# Tuning the lattice parameter b of BaNiO2 (Cmcm) by share of Ba replaced by Sr

The aim is to find the share of Ba replaced by Sr at which the lattice parameter b of BaNiO2 (Cmcm) reaches 9.093 Å, within 0.030 Å. This is determined with PBEsol calculations in VASP. Runs are available at 0, 25, 50, 75 and 100 % and at no intermediate or further settings.

The run at 100 % is the first and gives 8.557 Å. With the first run at the edge of the range giving too low a value, the search could only move in one direction. 50 % was therefore used next and gave 8.902 Å.

From the last two runs, a linear estimate gives roughly 22 %. The next run is therefore at 25 %, the nearest possible setting, and gives 9.025 Å. A straight line through the last two runs reaches the target at about 11 %. The nearest available setting is 0 %, which gives 9.174 Å. Since 0 % and 25 % are neighbours and their results bracket 9.093 Å without either falling within the tolerance, no setting satisfies the search. The nearest result, 9.025 Å, belongs to 25 %. By linear interpolation the target would be reached at about 14 %.